### Finding the strain along [100] under uniaxial stress that gives Na4SeSO8 (F222) a wanted minimum direct gap

At which strain along [100] under uniaxial stress does Na4SeSO8 (F222) have a minimum direct gap of 4.740 eV, within 0.005 eV? To find out, we run r2SCAN calculations in the unnamed code at several settings. Here the available settings are -3.6, -2.4, -1.2 and 0 %, and results exist for no others.

The search opens with a run at 0 %, which gives 4.670 eV. We started at one end of the available settings, and the value there is too low. Only the settings on the opposite side can help, so the next run uses −2.4 % and yields 4.740 eV. With this result inside the tolerance, the search is finished.